Out of 12 crystals that contain oxygen, we look for one with a mean nearest-neighbour distance of 1.826 Å, within 0.010 Å, and compute the mean nearest-neighbour distance one candidate at a time with PBEsol+U in SIESTA.

The table gives the mean atomic mass of each candidate, which we know from the start:

| candidate | structure | mean atomic mass (u) |
|---|---|---|
| MgZrO3 | P4mm | 32.71 |
| BaCaTi2O6 | Amm2 | 36.91 |
| TiO2 | P6_222 | 26.62 |
| NiO | rock salt | 37.35 |
| Sr2ZrHfO6 | P4/mcc | 54.09 |
| CrPbO4 | Pnma | 53.87 |
| CaTi2PbO6 | P4/mmm | 43.90 |
| NbVO5 | Cm | 31.98 |
| MgHfO3 | P4mm | 50.16 |
| CaTiO3 | R-3 | 27.19 |
| V2MoO8 | Cmm2 | 29.62 |
| BaMgZrTiO6 | F-43m | 39.67 |

Here the mean atomic mass helps us. For crystals that contain oxygen, earlier results show that a higher mean atomic mass mostly means a larger mean nearest-neighbour distance, so we pick candidates accordingly. Our first calculation, for BaCaTi2O6, gives a mean nearest-neighbour distance of 2.082 Å. Since we're above the target, we try TiO2, with its lower mean atomic mass of 26.62 u. It gives 1.825 Å. That is the one we want, so we stop the search after two runs.